For GaS (R-3m), the biaxial strain in the (0001) plane is sought at which the band gap comes to 1.74 eV (within 0.03 eV). The runs use r2SCAN+rVV10 in the unnamed code. Only the settings -2.4, -1.2, 0, +1.2 and +2.4 % are available for runs.

First run: 0 %, giving 1.95 eV. Too high. With one run the direction is unknown, so a second run is made at +2.4 %. It gives 1.45 eV. By a straight line through the last two points, the target lies at about +1.0 %. +1.2 % is nearest and gives 1.75 eV. The target 1.74 eV is met within the tolerance, and the search ends.

The runs above, listed in the order in which they were carried out:

| strain (%) | band gap (eV) |
|---|---|
| 0 | 1.95 |
| 2.4 | 1.45 |
| 1.2 | 1.75 |